We want the strain along [010] under uniaxial stress at which the mean nearest-neighbour distance of NiPtSiGe (Pmn2_1) comes to 2.4250 Å, give or take 0.0007 Å. Calculations with SevenNet-0 in SevenNet should tell us. Keep in mind that the calculations can only be done at 0, +1, +2 and +3 %.

First up is 0 %, giving 2.4279 Å. Too high at the very first setting, which was already at the edge of the range. So the search can only continue on one side, and +2 % is the next stop. It returns 2.4203 Å. The straight line through the two most recent runs hits the target around +0.8 %. At +1 %, the nearest available setting, we get 2.4249 Å. The search ends here, since this is within the tolerance. Total: three runs.